### Picking out one of the crystals of space group R-3m by its band gap

Target: a band gap of 0.764 eV, within 0.080 eV, among 13 crystals of space group R-3m. Each candidate is calculated separately with LDA in ABINIT. The crystal structures were relaxed with PBE beforehand.

Known mean atomic mass for all candidates:

```
candidate	mean atomic mass (u)
AgBiO2	87
Al4C3	21
KYS2	48
ZrWC2	75
TaAl	104
Bi	209
RbBiO2	82
Ta8C5	116
TiAl	37
ZrNbC2	52
NaBiO2	66
ScAgO2	46
AlAgO2	42
```

The choice leans on earlier results for crystals of space group R-3m, where a higher mean atomic mass has mostly meant a smaller band gap.

I started with ScAgO2, which gives a band gap of 2.065 eV. The result is above the target, so the next candidate should have a higher mean atomic mass. Ta8C5 has 116 u and comes out at 0.000 eV. The last two results, joined by a straight line, point to a mean atomic mass of about 90 u. Among the candidates left, AgBiO2 is nearest, with 87 u, and gives 0.842 eV. So this crystal is the one, and no further candidates need checking.